Effect of share of S replaced by Br on the density of states near the Fermi level of HfTeS (sheet), with a target value in view

At which share of S replaced by Br does the density of states near the Fermi level of HfTeS (sheet) reach 0.24 states/eV per atom, within 0.01 states/eV per atom? I answer this with r2SCAN calculations in VASP. The settings I can compute are limited to 0, 8.33, 12.5 and 25 %.

Starting at 12.5 %, I get 0.27 states/eV per atom.

This is too high. A single run does not tell me the direction, so I add a run at 8.33 % and get 0.25 states/eV per atom.

This meets the target within the tolerance, which ends the search after two runs.